For InAlN2 (P3m1), the question is which thickness of a film with (11-20) faces brings the surface energy to 1.27 J/m², within 0.01 J/m². Runs with MACE-MPA-0 in MACE 0.3.16 settle it. For this question the available settings are 5, 6.6, 8.3 and 9.9 Å, and the answer must be drawn from among them.

The first run, at 5 Å, gives 1.48 J/m². A value that is too high at the very edge of the range leaves only one side to search. Of the settings on that side, 6.6 Å comes next. It gives 1.32 J/m². The step was in the right direction but too short. A run further on, at 8.3 Å, gives 1.31 J/m². The direction was right but the distance too small. The next run, at 9.9 Å, gives 1.27 J/m². That is within the tolerance, and the search stops here.